Finding the thickness of a film with (10-10) faces at which Al2Ru (CdI2 type) has the work function we want

Here is the question. At which thickness of a film with (10-10) faces does the work function of Al2Ru (CdI2 type) reach 4.348 eV, within 0.004 eV? We answer it with PBEsol calculations in the unnamed plane-wave code. The catch is that runs exist for 4.9, 9.9, 14.8 and 19.8 Å and for nothing in between.

Start with 14.8 Å. The value comes out at 4.337 eV.

This falls short. One run cannot show the direction, so we check 9.9 Å. It gives 4.346 eV.

This is close enough to 4.348 eV. We are done, after two runs.